Our goal here: a volume per atom of 23.6 Å³ for LaGa2 (P6/mmm), within 0.1 Å³, by choosing the right biaxial strain in the (11-20) plane. All runs are done with PET-MAD-S 1.6 in UPET. The settings we are able to run are -3.6, -2.4, -1.2 and 0 %, and no others.

At -1.2 %, our first calculation gives 23.2 Å³.

A value that is too low has to be corrected, and because stretching a crystal usually gives it more volume, the correction means going to 0 %. That run gives 23.6 Å³. This is within the tolerance of the target, so the search stops here.